**Finding the strain along [1-100] under uniaxial stress that gives HfNbCN (R3m) a chosen density**

At what strain along [1-100] under uniaxial stress does the density of HfNbCN (R3m) come to 11.22 g/cm³, within 0.02 g/cm³? I answered this with LDA calculations in VASP. Only a fixed set of settings was available for the calculations, namely -3, -1.5, 0, +1.5 and +3 %, so the answer has to be one of these.

At 0 %, the first calculation gives 11.15 g/cm³. It is known that stretching a crystal usually lowers its density. As the result up to this point was too low, this pointed towards -3 %, which gave 11.31 g/cm³. A straight line through the last two runs reaches the target at about -1.3 %. The nearest available setting is -1.5 %, which gives 11.23 g/cm³. The result is within the tolerance of the target, so the search finished after three runs.